# Finding the share of Te replaced by S that gives LaTe (rock salt) the wanted lattice parameter c

The goal is a lattice parameter c of 6.367 Å for LaTe (rock salt), within 0.030 Å. We change the share of Te replaced by S and calculate the lattice parameter c with r2SCAN, using the unnamed code. You can run the calculation at 0, 33.3, 66.7 and 100 %, but at no other setting.

We start at 0 %. The result is 6.493 Å. The first run used the setting at one end of the range, and its value is too high. Only settings on one side are left. The next run uses 66.7 %. It gives 6.079 Å. A straight line through the last two points crosses the target near 20 %. The closest setting we can run is 33.3 %. It gives 6.359 Å. We are close enough to 6.367 Å now, so we stop. In total we made three runs.